Here is how I found the strain along [100] under uniaxial stress at which MoSi2C3 (Imm2) has a density of states near the Fermi level of 0.361 states/eV per atom, to within 0.004 states/eV per atom. All runs were done with PBE in VASP 6.6.1. Bear in mind that the calculations can be set up at -2.25, -1.5, -0.75 and 0 % and at no other settings.

My starting point was 0 %, and the result there was 0.447 states/eV per atom. Since the starting run sat at the extreme end of the range and its result was already too high, the search could only move the other way. I tried -1.5 % next and got 0.390 states/eV per atom. On a straight line through the previous two points the target falls at about -2.26 %. Taking the nearest setting, -2.25 %, gave 0.360 states/eV per atom. Since this lies within the tolerance, the search was complete after three runs.